At which strain along [010] under uniaxial stress does the band gap of Ge2Sn2TeSe3 (Pm) reach 0.74 eV, within 0.01 eV? Calculations with GLLB-SC in GPAW answer this. All calculations start from structures that had been relaxed with rev-vdW-DF2. Runs can only be done at -0.8, 0, +0.8 and +1.6 %. Nothing in between is available.

We start at 0 % and obtain 0.67 eV. Too low so far, and one run alone gives no direction. At +0.8 %, the second run yields 0.74 eV. That is close enough to the target of 0.74 eV, so the search stops here after two runs.